The aim is to set the pressure so that LiGe2BiO6 (P4/mmm) reaches a lattice parameter c of 7.5612 Å, to within 0.0080 Å. Calculations with PBE in VASP are used for this. We can only run the calculations at 0, 3, 6, 9 and 12 GPa.

Run one, at 0 GPa, returns 7.6785 Å. The result so far is too high. Physics gives a guide here: pressure usually shortens the lattice parameters. Following it, we choose 6 GPa and obtain 7.5963 Å. A straight line through the last two runs reaches the target at about 8.6 GPa. The nearest setting available is 9 GPa. It gives 7.5591 Å. This meets the target of 7.5612 Å. We stop here.